Which share of Cu replaced by Ag gives CuCSN (R3m) the lattice parameter a we want

The question here is at which share of Cu replaced by Ag the lattice parameter a of CuCSN (R3m) reaches 3.9581 Å, within 0.0200 Å. We answer it with r2SCAN-L calculations in VASP. The available settings are 0, 33.3, 66.7 and 100 %, and no others can be run.

We start at 66.7 % and get 4.1012 Å.

That is too high, and from one run we cannot tell which way to go, so the second run is at 100 %. It gives 4.2662 Å.

From a straight line through the last two points, the target should be at roughly 38 %. At 33.3 %, the nearest setting, we get 3.9442 Å.

With 3.9442 Å at 33.3 %, we are within range of 3.9581 Å. The search needed three runs.